Volume per atom of Ta2NbMoC4 (C2/m) as a function of biaxial strain in the (100) plane

This experiment determines, with PBEsol in VASP, the biaxial strain in the (100) plane at which Ta2NbMoC4 (C2/m) has a volume per atom within 0.020 Å³ of 10.981 Å³. Calculations can be carried out at the following settings only: -1.5, -0.75, 0, +0.75 and +1.5 %.

Starting at 0 %, the calculation yields 10.785 Å³. At this stage the result is too low, and stretching a crystal usually gives it more volume. Setting +0.75 % is therefore run next. It gives 10.883 Å³. On a linear estimate the target lies at about +1.50 %. Of the settings available, +1.5 % is nearest. It gives 10.982 Å³. The value is within the tolerance, which ends the search after three runs.